For ZrHf (WC type), the share of Zr replaced by Al is varied until the density reaches 9.554 g/cm³, within 0.050 g/cm³. Each value comes from SevenNet-0 in SevenNet 0.13.0. Runs are restricted to 0, 25, 50, 75 and 100 %, and no other settings can be requested.

We start at 100 % and obtain 8.691 g/cm³. Since the first run already sat at the end of the range and fell short of the target, only settings on one side are left. Next is 50 %: 9.377 g/cm³. The direction was right, the step too short. At 25 %, further on, the result is 9.586 g/cm³. That is close enough to the target of 9.554 g/cm³, and no further runs are needed.